**Progress on screening crystals of space group Cm that contain nitrogen by density of states near the Fermi level**

Among 15 crystals of space group Cm that contain nitrogen, we are looking for a density of states near the Fermi level of 0.140 states/eV per atom, within 0.020 states/eV per atom, calculating one candidate after another with PBEsol in VASP.

Earlier calculations already give the volume per atom of each candidate, listed below.

```
candidate   volume per atom (Å³)
Ti3Ta2CN4                 10.200
Hf2Ti2NbN5                10.436
Ti2TaN3                    9.930
TaMo2CN2                  10.267
Ga4InSb2N3                18.303
Zr3Hf3N4                  13.866
Nb3VC2N2                  10.446
Hf2NbW2N5                 10.671
Zr2Hf3C4N                 12.260
Al4SbN3                   14.823
W3Mo2N5                   10.037
Al2Ga2SbN3                16.705
GaIn4Sb4N                 28.379
TaV2N3                     9.214
Ta3VN5                    10.613
```

For crystals of space group Cm that contain nitrogen, past results suggest that a lower density of states near the Fermi level usually comes with a larger volume per atom. We pick candidates with that in mind.

The first candidate is Hf2NbW2N5, and it gives 0.299 states/eV per atom. That is too high, so we moved to a crystal with a larger volume per atom: Zr3Hf3N4, at 13.866 Å³. It gives 0.457 states/eV per atom. Contrary to the rule of thumb, Zr3Hf3N4 took us further from the target. Clearly the volume per atom doesn't decide everything, and the search goes on. To bring the value down to the target, we chose a crystal with a larger volume per atom, namely Ga4InSb2N3 at 18.303 Å³. The result is 0.133 states/eV per atom. This is the one we were looking for, found after three runs.